This search looks for a crystal with an elastic constant C11 of 61.1 GPa, within 10.0 GPa, among 12 crystals of three elements. The elastic constant C11 is calculated with SevenNet-l3i5 in SevenNet, one candidate at a time. Earlier calculations provide the starting data. The table lists the mean nearest-neighbour distance for each candidate.

| candidate | structure | mean nearest-neighbour distance (Å) |
|---|---|---|
| Li6SeC | R-3m | 2.2650 |
| Zr2TeS3 | R-3m | 2.6398 |
| Al3NiAg | P3m1 | 2.5015 |
| Si2GeSn3 | P3m1 | 2.5648 |
| Ta4VN5 | I4/m | 2.1239 |
| YPO4 | I4_1/amd | 1.6857 |
| CoCu5Sn6 | R-3 | 2.5561 |
| AgAu2Sb | P-6m2 | 2.9294 |
| Al2Co3Cu3 | R-3m | 2.4364 |
| V2FeRu | P4/mmm | 2.5370 |
| Rb2WCl6 | Fm-3m | 2.6728 |
| BaHF | half-Heusler | 2.7005 |

Earlier results for crystals of three elements show that those with a larger mean nearest-neighbour distance mostly have a lower elastic constant C11. This guides the choice of candidates.

Candidate one is Al3NiAg. It yields 176.8 GPa. The value exceeds the target. A crystal with a larger mean nearest-neighbour distance is chosen next: BaHF, at 2.7005 Å. It gives 66.6 GPa. This is the crystal the search was looking for. It was found after two runs.